Target: elastic constant C44 of 16.1 GPa, within 2.0 GPa, among 12 crystals that contain cobalt. Method SevenNet-0, program SevenNet 0.13.0, one candidate per run. The volume per atom of each candidate, taken from earlier calculations, is listed below.

| candidate | structure | volume per atom (Å³) |
|---|---|---|
| TiNb2Co8Mo | P3m1 | 12.49 |
| LiGa2Co | Heusler | 12.73 |
| FeCoNi2 | F-43m | 10.98 |
| Fe8CoNi3 | P-3m1 | 10.39 |
| MnCo3 | Cu3Au type | 10.52 |
| CoSi | P2_13 | 10.90 |
| Fe5CoCuPt | P4/mmm | 12.36 |
| CoNiPt4Ru2 | R-3m | 14.13 |
| ZrCoNiSi2 | I-4m2 | 13.73 |
| FeCo2Pd | P4mm | 12.34 |
| FeCo3Ni3Pd | P-4m2 | 11.44 |
| Ti3Co3SiGe2 | P-6 | 13.55 |

For crystals that contain cobalt, a larger volume per atom has mostly been found together with a lower elastic constant C44 in earlier results. The next candidate was selected on this basis.

First run, Ti3Co3SiGe2: elastic constant C44 65.5 GPa. Too high. Next is CoNiPt4Ru2, whose volume per atom is larger (14.13 Å³). Result: 15.7 GPa. This matches the target within the tolerance, and the search ends with this crystal.